The in-plane stress of MgSe (zinc blende) as a function of biaxial strain in the (001) plane

The question here concerns MgSe (zinc blende): for what biaxial strain in the (001) plane is its in-plane stress equal to -1.54 GPa, within 0.10 GPa? I address it with LDA, as implemented in the unnamed code. The available data are limited to the settings -3, -1.5, +1.5 and +3 %.

The first run, at +3 %, gives 1.08 GPa. The search has so far produced a value that is too high. As more stretching needs more tensile stress, the setting to try next is +1.5 %. Its result is 0.59 GPa. That step was in the right direction but too short. The next run, further on at -1.5 %, gives -0.68 GPa. A straight line through the last two runs reaches the target at about -3.5 %. The nearest available setting is -3 %, and there I obtain -1.47 GPa. That is close enough to -1.54 GPa, and the search is complete.